### Finding the pressure that gives Pt3Sn (Cu3Au type) a chosen lattice parameter a

The question is at which pressure the lattice parameter a of Pt3Sn (Cu3Au type) reaches 3.942 Å, within 0.003 Å. Calculations with LDA in GPAW answer it. Only the settings 0, 3, 6, 9 and 12 GPa are available for runs.

A first calculation at 9 GPa yields 3.931 Å. The result up to now is too low. The relevant fact is that pressure usually shortens the lattice parameters. This points toward 3 GPa. At 3 GPa the value is 3.959 Å.

By a linear estimate, the target lies near 6.6 GPa. The next run uses 6 GPa, which is nearest. It gives 3.944 Å. The result matches the target of 3.942 Å within the tolerance. The search stops after three runs.